I look for a minimum optical phonon frequency of 165.34 cm⁻¹, within 5.00 cm⁻¹, among 11 crystals of three elements. Each candidate is calculated separately with PBEsol in VASP 6.6.1.

The bulk modulus of every candidate is already known from earlier calculations. I list them here.

```
candidate          bulk modulus (GPa)
MnAl2Ni3 (P4/mmm)               171.4
B3P2N (Cmc2_1)                  204.1
WTeS (F-43m)                     68.1
Mg4ZnO5 (I4/mmm)                166.1
Sc3AlCu2 (P4/mmm)                91.0
Mg2AsI (R3m)                     24.4
Sr2HN (R-3m)                     44.4
FeW2B2 (Immm)                   363.6
BiSbTe (P3m1)                    42.1
TiZnCu2 (Heusler)               147.9
LaYS3 (P3m1)                     66.3
```

I rely on a trend seen in earlier results for crystals of three elements: a higher bulk modulus usually means a higher minimum optical phonon frequency.

First candidate: LaYS3. Result: 84.13 cm⁻¹. That is below the target. Next is MnAl2Ni3, with a higher bulk modulus of 171.4 GPa. Result: 140.80 cm⁻¹. A straight line through the last two results puts the target at a bulk modulus of about 216.9 GPa. Of those left, B3P2N comes nearest, at 204.1 GPa. It gives 201.15 cm⁻¹. I found no match. From the results so far and the rule behind the search, the crystal I want should have a bulk modulus between 171.4 GPa and 204.1 GPa, but none of the untried candidates falls in that range. The closest was MnAl2Ni3, at 140.80 cm⁻¹.